## Screening crystals of space group P3_121 by density

We search 8 crystals of space group P3_121 for a density of 8.072 g/cm³, within 0.400 g/cm³, using PBE calculations in VASP, one candidate after another.

Below, the known mean atomic mass of each candidate is listed:

\begin{tabular}{lr}
\hline
candidate & mean atomic mass (u) \\
\hline
Be2Ge & 30.2 \\
C & 12.0 \\
Zn2S & 54.3 \\
Ta & 180.9 \\
PtSiGe3 & 88.2 \\
In2P & 86.9 \\
SiO2 & 20.0 \\
Hf & 178.5 \\
\hline
\end{tabular}

The choice is guided by earlier results for crystals of space group P3_121, where a higher density is mostly found together with a higher mean atomic mass.

1. The search begins with Zn2S, whose density is 3.346 g/cm³.
2. Since the result is too low, we pick a crystal with a higher mean atomic mass, namely PtSiGe3 (88.2 u), and get 7.804 g/cm³.

Here the search ends, since this is the crystal we wanted.